At which biaxial strain in the (001) plane does the density of Mg3AsP (Pmm2) reach 2.520 g/cm³, within 0.007 g/cm³? This is determined by calculations with r2SCAN in VASP. No settings other than 0, +1, +2 and +3 % were considered in the calculations.

At 0 %, the first run yields 2.609 g/cm³. The next run used +2 %, which gave 2.534 g/cm³. This setting was chosen on the side indicated by physics, since stretching a crystal usually lowers its density and the preceding value was too high. Since the target was approached but not reached, the setting is moved further, to +3 %. This gives 2.498 g/cm³. No setting met the tolerance. The target 2.520 g/cm³ lies between the results for the neighbouring settings +2 % and +3 %, but neither result falls within the tolerance. The closest result, 2.534 g/cm³, was obtained with +2 %. A linear interpolation between the two results reaches the target at about +2.4 %.